## VB2 (P6/mmm): pressure required for a target volume per atom

The pressure is sought at which VB2 (P6/mmm) has a volume per atom of 7.361 Å³, within 0.020 Å³, using calculations with PBEsol in the unnamed plane-wave code. Runs could be performed at 0, 5, 10 and 15 GPa and at no other settings.

The first run, at 5 GPa, gives 7.538 Å³. The result is too high, and because pressure lowers the volume per atom, the search moves to 10 GPa, where the value is 7.424 Å³. A linear estimate from the last two runs puts the target near 12.8 GPa. The closest setting available is 15 GPa, which gives 7.317 Å³. The target of 7.361 Å³ lies between the results for the neighbouring settings 10 GPa and 15 GPa, yet neither comes within the tolerance. The closer is 15 GPa, with 7.317 Å³, and a straight line between the two results reaches the target at about 12.9 GPa.